Looking through films that contain oxygen for a crystal of the right band gap

The task is to pick, from 14 films that contain oxygen, a crystal whose band gap is 6.4 eV, within 0.2 eV. The band gap is computed with r2SCAN in VASP, one candidate after another.

Here is the mean nearest-neighbour distance for each candidate, taken from earlier calculations:

```json
[
  {"candidate": "Sr2HfSnO6(100)", "crystal structure": "I4/m", "film": "8.5 Å", "mean nearest-neighbour distance (Å)": 2.11},
  {"candidate": "RhO2(110)", "crystal structure": "rutile", "film": "9.5 Å", "mean nearest-neighbour distance (Å)": 1.94},
  {"candidate": "Sr2TiSnO6(100)", "crystal structure": "I4/m", "film": "5.6 Å", "mean nearest-neighbour distance (Å)": 2.01},
  {"candidate": "CdO(110)", "crystal structure": "rock salt", "film": "5.0 Å", "mean nearest-neighbour distance (Å)": 2.31},
  {"candidate": "Bi2SeO2(101)", "crystal structure": "I4/mmm", "film": "7.4 Å", "mean nearest-neighbour distance (Å)": 2.30},
  {"candidate": "Ag2O(111)", "crystal structure": "Pn-3m", "film": "8.3 Å", "mean nearest-neighbour distance (Å)": 2.06},
  {"candidate": "SiO2(010)", "crystal structure": "Cc", "film": "4.4 Å", "mean nearest-neighbour distance (Å)": 1.63},
  {"candidate": "HfTiO4(001)", "crystal structure": "C2/m", "film": "13.1 Å", "mean nearest-neighbour distance (Å)": 1.90},
  {"candidate": "Ba2YNbO6(110)", "crystal structure": "Fm-3m", "film": "6.0 Å", "mean nearest-neighbour distance (Å)": 2.11},
  {"candidate": "TaNbO5(010)", "crystal structure": "P2_1/m", "film": "7.7 Å", "mean nearest-neighbour distance (Å)": 1.86},
  {"candidate": "Y2Si2O7(010)", "crystal structure": "P2_1/c", "film": "10.8 Å", "mean nearest-neighbour distance (Å)": 1.73},
  {"candidate": "HfSnO4(010)", "crystal structure": "Pnc2", "film": "9.8 Å", "mean nearest-neighbour distance (Å)": 2.00},
  {"candidate": "TaAsO(010)", "crystal structure": "P2_1/c", "film": "8.4 Å", "mean nearest-neighbour distance (Å)": 2.16},
  {"candidate": "TaAlO4(100)", "crystal structure": "C2/m", "film": "17.4 Å", "mean nearest-neighbour distance (Å)": 1.86}
]
```

To choose the next candidate, it helps that for films that contain oxygen a larger mean nearest-neighbour distance has mostly gone with a smaller band gap in earlier results. I started with CdO(110), whose band gap comes out as 0.0 eV. That is too low, so the next candidate should have a smaller mean nearest-neighbour distance: Y2Si2O7(010), with 1.73 Å. It gives 4.8 eV. That falls short, so the next candidate is SiO2(010), with a smaller mean nearest-neighbour distance of 1.63 Å. Its result is 6.3 eV. That is within tolerance, so this crystal is the answer to the search.